We want to find the biaxial strain in the (10-10) plane at which TaVBe2C2 (P-6m2) has a volume per atom of 8.416 Å³, within 0.010 Å³. The runs are done with PBEsol in VASP 6.6.1. Keep in mind that calculations are available only at -0.75, 0, +0.75 and +1.5 %, so the answer has to be one of these settings.

We start at 0 % and obtain 8.501 Å³. So far the result is too high. Recall that stretching a crystal usually gives it more volume. Following that, we try -0.75 % next and obtain 8.415 Å³. This is within the tolerance, so the search stops here. Interpolated between the runs we made, the setting for exactly 8.416 Å³ is about -0.741 %.